**Looking through crystals that contain indium for a given effective hole mass**

I want to find which of 11 crystals that contain indium has an effective hole mass of 1.371 mₑ, within 0.050 mₑ. I calculate the effective hole mass one candidate at a time with WC in SIESTA 5.4.2.

From earlier calculations I already have the band gap for every candidate, listed below.

```
candidate	band gap (eV)
YIn2N3 (P-3m1)	0.80
InCdS2Cl (P2/m)	0.66
ScGa2InS6 (R3)	1.15
YAl2InN4 (P2/m)	1.24
GaInO3 (R3c)	1.45
Al3InP4 (R3m)	1.06
In6AsP5 (C222)	0.37
RbInS2 (I4/mcm)	2.13
ScAlIn2N4 (Cm)	1.32
ScInGe2O7 (C2)	2.65
GaInHgTe4 (I-4)	0.32
```

Earlier results for crystals that contain indium show that those with a larger band gap mostly have a larger effective hole mass. I use this to guide the choice.

Starting with GaInO3, I obtain an effective hole mass of 1.504 mₑ. The result is too high. Next is YAl2InN4, whose band gap is smaller at 1.24 eV, and it gives 0.550 mₑ. Drawing a straight line through the two most recent results, the target corresponds to a band gap of roughly 1.42 eV. Of the candidates left, ScAlIn2N4 (1.32 eV) is nearest, and its result is 1.354 mₑ. This crystal meets the target within the tolerance, and I stopped after three runs.